The target is a band gap of 7.647 eV for SiO2 (P3_221), with a tolerance of 0.004 eV. The strain along [0001] under uniaxial stress is varied, and each setting is calculated with HSE06@PBE in GPAW. The crystal structures were relaxed beforehand with another method, PBEsol. Only the values -1.2, 0, +1.2 and +2.4 % can be sampled in the calculations.

A first run at -1.2 % yields 7.691 eV. Run one used the outermost setting, and the value came out too high. The remaining settings are all on one side. The search moved to +1.2 %. This run gave 7.647 eV. The value is within the tolerance. No further runs are needed. The search took two runs.